## Screening crystals of space group P6_3/mmc for a target density

This brief searches 10 crystals of space group P6_3/mmc for a density of 4.270 g/cm³ within 0.200 g/cm³. Candidates are calculated one by one with PBEsol in the unnamed plane-wave code. Listed below is the mean atomic mass of each candidate, known beforehand.

| candidate | mean atomic mass (u) |
|---|---|
| SrSnS3 | 60.50 |
| ZrCr2 | 65.07 |
| YAl3 | 42.46 |
| Mo2GeC | 69.14 |
| Ti3GaC2 | 39.56 |
| LaIn2 | 122.85 |
| CdO | 64.20 |
| Pt | 195.08 |
| SrZnSi | 60.36 |
| SrNiO3 | 38.86 |

In crystals of space group P6_3/mmc, as earlier results show, a higher density mostly accompanies a higher mean atomic mass. The search uses this as a guide.

A first calculation, for YAl3, gives 3.679 g/cm³.

Too low, so the search moves to a higher mean atomic mass and takes SrZnSi, with 60.36 u. The result is 4.338 g/cm³.

The search ends with this crystal, which meets the target after two runs.